Using PBEsol in the unnamed plane-wave code, we will search for the share of Mg replaced by Zn at which the density of Mg2TeS (P3m1) comes to 3.8 g/cm³, allowing a deviation of 0.1 g/cm³. You cannot pick any value you like here. Runs are possible at 0, 33.3, 66.7, 83.3 and 100 %, and at no other settings.

The first calculation, at 66.7 %, gives 4.4 g/cm³. This value is above the target, and one point alone does not show the direction to move. A second run at 100 % gives 5.1 g/cm³.

A straight line through the last two runs reaches the target at about 38 %. The nearest available setting is 33.3 %, which gives 3.7 g/cm³. This result is close enough to the target of 3.8 g/cm³, and the search stops here after three runs.